Calculations (PET-OMat-S+D3(BJ), UPET) are used to find at which biaxial strain in the (001) plane the density of Li3CuO3 (P4_2/mnm) equals 3.310 g/cm³, to within 0.010 g/cm³. The available settings are limited to -3, -1.5, 0, +1.5 and +3 %.

At 0 %, 3.344 g/cm³ is obtained.

The value so far is too high. Since stretching a crystal usually lowers its density, the next setting was taken on the side this indicates: +1.5 %, which gave 3.287 g/cm³. No available setting reaches 3.310 g/cm³ within the tolerance. The target falls between the results at 0 % and +1.5 %, two neighbouring settings. Of these, +1.5 % is closer, with 3.287 g/cm³. A linear estimate between the two results places the target at about +0.9 %.